**Looking among crystals that contain germanium for one with a given minimum direct gap**

Out of 9 crystals that contain germanium, which one has a minimum direct gap of 0.323 eV within 0.070 eV? Candidates are calculated one at a time with LDA in SIESTA to answer this. These calculations start from structures that had already been relaxed with PBE+D3(BJ).

Below are the candidates together with their mean atomic mass, which is known already.

\begin{tabular}{lrr}
\hline
candidate & structure & mean atomic mass (u) \\
\hline
ZrSiGe2O8 & Pmm2 & 33 \\
GeC3 & Pmm2 & 27 \\
HfTi2GeO8 & Pmm2 & 40 \\
SiGe2P3 & Cm & 44 \\
MgGeO2 & Amm2 & 32 \\
SiGe5P6 & Cm & 48 \\
ZrHfGe2O8 & Pmm2 & 45 \\
ZrGe2SnO8 & Pmm2 & 40 \\
GeP & C2/m & 52 \\
\hline
\end{tabular}

For crystals that contain germanium, earlier results show that the minimum direct gap is mostly smaller where the mean atomic mass is higher, so the search follows that trend.

The search begins with ZrHfGe2O8, for which the minimum direct gap is 0.889 eV. That is too high, so the next candidate should have a mean atomic mass that is higher: GeP, with 52 u. It gives 0.347 eV. This is the crystal we were looking for, so the search stops here.